Which of the films with (110) faces has the ionisation energy we want

We look for a crystal with an ionisation energy of 5.84 eV, within 0.10 eV, among 12 films with (110) faces, calculating one candidate after another with LDA in VASP. The crystal structures had already been relaxed with r2SCAN before these calculations were made.

For each candidate, the band gap has already been calculated. Those values are as follows.

| candidate | crystal structure | film | band gap (eV) |
|---|---|---|---|
| SnSiO4(110) | C222_1 | 15.4 Å | 2.564 |
| ZnS(110) | zinc blende | 11.6 Å | 2.211 |
| SnPbTe2(110) | P4/mmm | 12.7 Å | 0.717 |
| SrF2(110) | fluorite | 16.3 Å | 5.631 |
| SiGe(110) | zinc blende | 11.7 Å, H-capped | 0.890 |
| HfSnS4(110) | Imma | 10.3 Å | 1.065 |
| Si3Sn(110) | C2/m | 11.6 Å, H-capped | 1.075 |
| KCl(110) | CsCl type | 15.9 Å | 4.168 |
| Li2VO2F(110) | C2/m | 7.9 Å | 0.441 |
| ScAlN2(110) | P4/mmm | 10.7 Å | 1.187 |
| NbBiO4(110) | Cmc2_1 | 11.3 Å | 2.541 |
| MgZnO2(110) | P4/mmm | 8.5 Å | 1.276 |

For films with (110) faces, past results indicate that the band gap and the ionisation energy tend to rise together. A larger band gap therefore points to a higher ionisation energy, which informs the next choice.

1. We start with SrF2(110), which gives 6.78 eV.
2. The last result is too high. Going to a smaller band gap means KCl(110), with 4.168 eV, and its result is 5.79 eV.

This is the crystal being sought, so the search ends here.